Which strain along [001] under uniaxial stress brings the uniaxial stress of Sn5Te4S (I4/mmm) to 0.76 GPa, within 0.20 GPa? Calculations with PBE, carried out in VASP, settle this. Runs are possible at -1.5, -0.75, +0.75 and +1.5 % and at no other setting.

The first run, at -0.75 %, gives -0.83 GPa.

At this stage the value is too low. Because more stretching needs more tensile stress, the search moves to +0.75 %. The result is 0.73 GPa.

The tolerance is satisfied. The search therefore ends.